Which strain along [100] under uniaxial stress gives Ta2O5 (Cmmm) the wanted volume per atom

To find the strain along [100] under uniaxial stress that gives Ta2O5 (Cmmm) a volume per atom of 13.68 Å³ within 0.02 Å³, I ran PET-OMAD-S calculations in UPET. The available settings for runs are -3, -1.5, 0, +1.5 and +3 %, and no others.

Starting at 0 % gives 13.78 Å³. The value so far is too high. Since stretching a crystal usually gives it more volume, the next run was -3 %, which gave 13.61 Å³. From a straight line through the last two points, the target falls at about -1.8 %. At -1.5 %, the nearest setting, the result is 13.69 Å³. This lies within the tolerance of the target, which ends the search.